The target is a minimum direct gap of 0.761 eV for SnO2 (P4_2/mnm), with a tolerance of 0.020 eV. The setting varied is the biaxial strain in the (001) plane. Each run uses PBE in GPAW. Calculations could be carried out at -2, -1, 0, +1 and +2 % and at no other settings.

The starting point is -2 %. It gives 0.845 eV. Since the first setting lies at one end of the range, a result that is too high leaves only one side open. The search moves to 0 %. This run gives 0.677 eV. By a linear estimate, the target lies at roughly -1.0 %. The run is made at -1 %, the nearest available setting. It returns 0.757 eV. This is close enough to the target value of 0.761 eV. The search therefore ends.

The runs described above are summarised here in the order in which they were performed.

| strain (%) | minimum direct gap (eV) |
|---|---|
| -2 | 0.845 |
| 0 | 0.677 |
| -1 | 0.757 |